The aim is to find, among 14 crystals of four elements, one with an effective hole mass of 2.085 mₑ, within 0.070 mₑ. Candidates are calculated one by one with LDA in VASP. The geometries used here were relaxed with r2SCAN in an earlier step. The band gap of every candidate is known from earlier calculations:

```json
[
  {"candidate": "MgCdSi2P4", "structure": "I-4", "band gap (eV)": 1.364},
  {"candidate": "BaCaZr2O6", "structure": "I-42m", "band gap (eV)": 3.637},
  {"candidate": "Ba2CdSe2F2", "structure": "P-4m2", "band gap (eV)": 1.684},
  {"candidate": "LaAl2BiO6", "structure": "R32", "band gap (eV)": 2.652},
  {"candidate": "MgCdSeS", "structure": "Pmm2", "band gap (eV)": 1.424},
  {"candidate": "K3NaTe2O6", "structure": "P-3", "band gap (eV)": 3.483},
  {"candidate": "NaLiY2S4", "structure": "Cm", "band gap (eV)": 1.582},
  {"candidate": "SrTiAl2O6", "structure": "R32", "band gap (eV)": 1.864},
  {"candidate": "MgCd2HgSe4", "structure": "Cm", "band gap (eV)": 0.386},
  {"candidate": "Y4Hf3SnO14", "structure": "R-3m", "band gap (eV)": 3.491},
  {"candidate": "Mg2SiGeO6", "structure": "R3", "band gap (eV)": 4.815},
  {"candidate": "SrTiBi2O6", "structure": "R32", "band gap (eV)": 0.639},
  {"candidate": "TiSiGe2O8", "structure": "Pmmn", "band gap (eV)": 1.525},
  {"candidate": "MgInAsSe", "structure": "R3m", "band gap (eV)": 0.429}
]
```

Within crystals of four elements, earlier results indicate that the effective hole mass is mostly larger where the band gap is larger. This guides which candidate comes next.

The first run, on SrTiAl2O6, yields 1.302 mₑ.

A larger band gap should raise the result, so K3NaTe2O6 (3.483 eV) follows and gives 2.042 mₑ.

This is the crystal the search was looking for.